## What biaxial strain in the (100) plane gives Hf3Ti2N5 (C2/m) the volume per atom we are after

The aim here is to find the biaxial strain in the (100) plane at which Hf3Ti2N5 (C2/m) has a volume per atom of 11.09 Å³, give or take 0.02 Å³, using calculations with PBE in the unnamed code. The choice is limited, as the calculations can be carried out only at -1.5, -0.75, 0, +0.75 and +1.5 %.

The first run, at 0 %, gives 11.00 Å³. Because stretching a crystal usually gives it more volume, a value that is too low points towards +0.75 %. Running that setting yields 11.10 Å³. This falls within the tolerance of the target, and the search ends after two runs.